The question here is at which thickness of a hydrogen-capped film with (110) faces the minimum direct gap of GeSn (zinc blende) reaches 0.98 eV, within 0.07 eV. Calculations with PBE in GPAW 26.7.0 are used to answer it. Calculations are available only at the following settings: 4.4, 6.6, 8.8 and 11 Å.

We begin at 4.4 Å and obtain 1.69 eV.

Starting at the limit of the range, the first run gave too high a value. The remaining settings all lie on one side of it. Of these, 8.8 Å comes next. Its run gives 0.58 eV.

The runs at 4.4 Å and 8.8 Å fall on either side of the target. A run at 6.6 Å, between the two, gives 0.99 eV.

At 6.6 Å we obtain 0.99 eV, which meets the target. The search needed three runs.